Goal: the share of Al replaced by In at which the longitudinal speed of sound of AlSiCN (P3m1) reaches 11.1 km/s, within 0.2 km/s. Calculations use PBEsol in VASP. The available settings are 0, 33.3, 66.7 and 100 %. No others can be run.

At 33.3 %, the first calculation gives 9.4 km/s. This is too low. One run does not show which way to go, so a second run is made at 100 %. It gives 7.4 km/s. The value moved away from the target. 0 %, on the other side, gives 11.1 km/s. The value is within the tolerance. The target was 11.1 km/s. Runs made: three runs.